One of 11 crystals that contain magnesium is to be identified whose maximum zone-centre phonon frequency without LO shift comes to 861.02 cm⁻¹, within 20.00 cm⁻¹. The candidates are calculated in turn with r2SCAN in VASP. Earlier calculations provide the bulk modulus for all candidates. These values are collected below.

| candidate | bulk modulus (GPa) |
|---|---|
| MgSnN2 (R3m) | 128.72 |
| MgO (rock salt) | 171.20 |
| MgTi (CsCl type) | 74.07 |
| Mg2Ge (P4/nmm) | 55.70 |
| MgS (zinc blende) | 61.10 |
| MgPd (CsCl type) | 104.10 |
| MgAl4PbO8 (F-43m) | 183.90 |
| Mg2Cu (antifluorite) | 49.29 |
| MgS (wurtzite) | 60.89 |
| Mg3Bi2 (P-3m1) | 41.36 |
| KMgScN2 (P-4m2) | 50.70 |

Among crystals that contain magnesium, a higher bulk modulus has mostly gone with a higher maximum zone-centre phonon frequency without LO shift in earlier results, and the choice is made accordingly.

The first calculation, for MgPd, yields a maximum zone-centre phonon frequency without LO shift of 243.36 cm⁻¹. Being below the target, the result points to a crystal with a higher bulk modulus. For MgAl4PbO8, with 183.90 GPa, the calculation gives 855.57 cm⁻¹. Since this crystal matches the target of 861.02 cm⁻¹, the search concludes with it.